Target: a density of 5.42 g/cm³ for ZnBeTeSe (Pmm2), within 0.01 g/cm³. Variable: biaxial strain in the (010) plane. Method: PBEsol in the unnamed code. The available settings are limited to -3, -2, -1 and 0 %.

First run, at 0 %: 5.27 g/cm³. The value is too low. Since stretching a crystal usually lowers its density, the next setting is -1 %, which gives 5.34 g/cm³. A straight line through the last two runs reaches the target at about -2.1 %. The nearest available setting, -2 %, gives 5.41 g/cm³. This is within tolerance. The search ends.